This section looks for a degree of spin polarisation near the Fermi level of 91.25 %, within 4.00 %, among 11 crystals that contain selenium. We compute the degree of spin polarisation near the Fermi level of each candidate separately, with LAK in VASP. The crystal structures had been relaxed with PBEsol before these calculations. The table below gives the known mean atomic mass of each candidate.

```
candidate           mean atomic mass (u)
Cr2AlCuSe6 (R3)                     66.8
NbCr2AlSe6 (R3)                     69.8
ZrHfVSe6 (P3m1)                     88.3
Fe3Se4 (C2/m)                       69.1
VCuSeS (Pmm2)                       56.4
FeBiSe3 (R3m)                      100.3
Sr2CrFeSe6 (Fm-3m)                  75.7
V2TeSe (C2/m)                       77.1
Ti2FeTe3Se (Cm)                     87.6
VAlSe3 (R32)                        63.0
Cr2InCuSe6 (R3)                     75.6
```

Among crystals that contain selenium, earlier results link a higher mean atomic mass to a lower degree of spin polarisation near the Fermi level in most cases. This guides the search.

The search begins with Fe3Se4, which gives a degree of spin polarisation near the Fermi level of 6.98 %. The value falls short of the target. A lower mean atomic mass is called for. VCuSeS has 56.4 u and gives 100.00 %. The value exceeds the target. A higher mean atomic mass is called for. VAlSe3 has 63.0 u and gives 98.40 %. This is too high. So a crystal with a higher mean atomic mass is next: Cr2AlCuSe6, with a mean atomic mass of 66.8 u. It gives 48.02 %. No crystal was found. The window for the mean atomic mass was 63.0 u to 66.8 u. This window follows from the data and from the rule behind the search. None of the untried candidates falls inside it. The closest result was 98.40 %, for VAlSe3.